The search covers 11 crystals of space group Pm that contain selenium, with a target formation energy of -0.269 eV/atom and a tolerance of 0.060 eV/atom. Calculations are made with PBE in VASP, one candidate at a time.

For each candidate, the volume per atom from previous calculations is shown in the table below.

| candidate | volume per atom (Å³) |
|---|---|
| ZnCd3Se3S | 27.173 |
| Ga3In3Te5Se | 27.822 |
| Zr3TiSe2O6 | 15.488 |
| ZnCd5Se5S | 28.040 |
| Zn4Te2SeS | 25.621 |
| Cd4Te2SeS | 31.959 |
| Cd2SeSO8 | 13.777 |
| Zn7HgSe4S4 | 22.660 |
| Ga4TeSeS2 | 27.124 |
| Mg4Te2SeS | 29.396 |
| Ca4Se3SO12 | 14.867 |

In choosing among the candidates, use is made of the observation that, for crystals of space group Pm that contain selenium, a larger volume per atom mostly goes with a higher formation energy.

For Zn4Te2SeS, the first candidate, the formation energy comes out as -0.557 eV/atom. The result is too low. Ga3In3Te5Se, whose volume per atom is larger at 27.822 Å³, follows and gives -0.263 eV/atom. This crystal is therefore the one that was sought, and the search ends.